We want the strain along [001] under uniaxial stress at which the density of PdPtTe4 (P2_1/c) reaches 9.20 g/cm³, within 0.01 g/cm³. r2SCAN calculations in VASP answer this. We can run the calculation only at -2.4, -1.2, 0, +1.2 and +2.4 %.

The search starts at 0 %, with a result of 9.12 g/cm³. Here stretching a crystal usually lowers its density. Our result is too low, so -2.4 % is the sensible next step. It yields 9.19 g/cm³. This lies within the tolerance of the target, so the search ends.